The lattice parameter a of ZrZnAgC2 (I-4m2) should reach 4.0351 Å within 0.0040 Å. The pressure is varied to find the point. Method: r2SCAN, program: the unnamed code. The choice is limited to 0, 1.5, 3 and 6 GPa. Runs at other settings are not possible.

At 3 GPa, the first calculation gives 4.0058 Å. Pressure usually shortens the lattice parameters. The value so far is too low. So 0 GPa is tried next. It gives 4.0417 Å. Since the target is between the values at 0 GPa and 3 GPa, the run goes to 1.5 GPa. It gives 4.0232 Å. Result: no available setting fits. The target of 4.0351 Å falls between 0 GPa and 1.5 GPa. Neither result is within the tolerance. Best result: 0 GPa, with 4.0417 Å. A straight line between the two would hit the target near 0.5 GPa.

The table below gives every run described above, in order.

```
pressure (GPa)   a (Å)
3               4.0058
0               4.0417
1.5             4.0232
```